The aim is to find the pressure that gives AlSbP2Br2 (P2/m) a volume per atom of 23.47 Å³, to within 0.09 Å³. We run calculations with PET-MAD-S 1.6 in UPET to find it. The runs are limited to 0, 1, 2, 3 and 4 GPa.

At 0 GPa, the first run gives 24.06 Å³. It is known that pressure lowers the volume per atom. The current value is too high, so the next setting was 2 GPa. This run gave 23.02 Å³.

A straight line through the last two runs reaches the target at about 1.1 GPa. The nearest setting we can use is 1 GPa. It gives 23.51 Å³. That is close enough to the target of 23.47 Å³. The search stops here.